Task: among 14 crystals of space group P3m1, find one with a minimum direct gap of 1.4 eV, within 0.1 eV. Each candidate is calculated separately with r2SCAN+rVV10 in VASP 6.6.1. Before these calculations, the structures had been relaxed with another method, r2SCAN. Each candidate's mean atomic mass is given below. It does not need to be calculated:

\begin{tabular}{lr}
\hline
candidate & mean atomic mass (u) \\
\hline
Al3In5N8 & 48 \\
Si3SnO8 & 28 \\
GaBN2 & 27 \\
GaIn5N6 & 61 \\
ZnCd7Se8 & 93 \\
MgZn7Se2S6 & 52 \\
Ga2In4As3P3 & 76 \\
Cd2TeSe & 108 \\
Zn3Te2Se & 88 \\
AlGa5Sb6 & 92 \\
Ga2AsP & 61 \\
Si7Ge & 34 \\
SiGe5 & 65 \\
Cd3Te2S & 104 \\
\hline
\end{tabular}

The choice is guided by earlier results for crystals of space group P3m1, where a smaller minimum direct gap is mostly found together with a higher mean atomic mass.

As a first candidate, Ga2In4As3P3 gives 0.4 eV. That is too low, so the next candidate should have a lower mean atomic mass: Al3In5N8, with 48 u. It gives 0.9 eV. The result is too low, so the search moves to a lower mean atomic mass. For Si7Ge, with 34 u, the value is 1.4 eV. This crystal matches the target of 1.4 eV within the tolerance, so it is the one we were looking for.